Adjustment of share of K replaced by Rb to obtain a given density in K2SeBr6 (I4/mmm)

The search described here concerns the share of K replaced by Rb at which the density of K2SeBr6 (I4/mmm) attains 3.75 g/cm³, allowing a deviation of 0.02 g/cm³. It relies on calculations with PET-OMat-S, run in UPET 0.3.1. Calculations can be performed only at the following settings: 0, 25, 50, 75 and 100 %.

The starting point is 75 %, which gives 3.67 g/cm³. The result lies below the target. Since one run alone does not show which way to go, a further calculation follows at 50 %. It yields 3.59 g/cm³.

A straight line fitted to the last two values meets the target at approximately 100 %. The run at 100 %, the setting closest to this estimate, returns 3.75 g/cm³. The value falls within the accepted tolerance, which brings the search to an end after three runs.

The following table summarizes all runs in the order in which they were performed.

| share replaced (%) | density (g/cm³) |
|---|---|
| 75 | 3.67 |
| 50 | 3.59 |
| 100 | 3.75 |